The following question is considered: which of 12 films that contain antimony has a surface energy of 1.881 J/m², within 0.040 J/m²? The surface energy is obtained with PET-OMat-S in UPET 0.3.1, one candidate after another.

From earlier calculations, the mean nearest-neighbour distance is known for each of the candidates. The table below gives these values.

```json
[
  {"candidate": "ZnInNiSb(11-20)", "crystal structure": "P3m1", "film": "6.4 Å", "mean nearest-neighbour distance (Å)": 2.5541},
  {"candidate": "Sb3Te2(10-11)", "crystal structure": "R-3m", "film": "10.9 Å", "mean nearest-neighbour distance (Å)": 2.9786},
  {"candidate": "AlGaIn2Sb4(010)", "crystal structure": "Cm", "film": "6.8 Å", "mean nearest-neighbour distance (Å)": 2.7384},
  {"candidate": "Al2GaSb2As(11-20)", "crystal structure": "P3m1", "film": "8.6 Å", "mean nearest-neighbour distance (Å)": 2.5695},
  {"candidate": "Ga5Sb3As2(100)", "crystal structure": "Imm2", "film": "6.3 Å", "mean nearest-neighbour distance (Å)": 2.5646},
  {"candidate": "Sc2Sb(101)", "crystal structure": "P4/nmm", "film": "7.3 Å", "mean nearest-neighbour distance (Å)": 2.9080},
  {"candidate": "PdBiSb(010)", "crystal structure": "P-1", "film": "10.9 Å", "mean nearest-neighbour distance (Å)": 2.7691},
  {"candidate": "GaIn2Sb3(11-20)", "crystal structure": "P3m1", "film": "9.0 Å", "mean nearest-neighbour distance (Å)": 2.7742},
  {"candidate": "HfNi2Sb(10-10)", "crystal structure": "P6_3/mmc", "film": "7.3 Å", "mean nearest-neighbour distance (Å)": 2.4333},
  {"candidate": "IrSbTe(100)", "crystal structure": "Pca2_1", "film": "16.0 Å", "mean nearest-neighbour distance (Å)": 2.6323},
  {"candidate": "MnNiSb(110)", "crystal structure": "half-Heusler", "film": "6.2 Å", "mean nearest-neighbour distance (Å)": 2.5021},
  {"candidate": "In5Sb2AsP2(010)", "crystal structure": "Cm", "film": "6.5 Å", "mean nearest-neighbour distance (Å)": 2.6470}
]
```

The selection makes use of the observation, from earlier results for films that contain antimony, that a larger mean nearest-neighbour distance is mostly accompanied by a lower surface energy.

For the first candidate, Sc2Sb(101), the calculation gives 1.253 J/m². To raise the result, a crystal with a smaller mean nearest-neighbour distance is required, and AlGaIn2Sb4(010), with 2.7384 Å, is selected. It gives 0.418 J/m². The result obtained for AlGaIn2Sb4(010) does not follow the expected trend and moves away from the target. Hence the mean nearest-neighbour distance is not all that counts, and additional candidates are calculated. A crystal with a smaller mean nearest-neighbour distance is needed because the last value is too low. The choice falls on HfNi2Sb(10-10) (mean nearest-neighbour distance 2.4333 Å), which gives 1.854 J/m². This crystal meets the target of 1.881 J/m² within the tolerance and is thus the one that was sought. The search required three runs.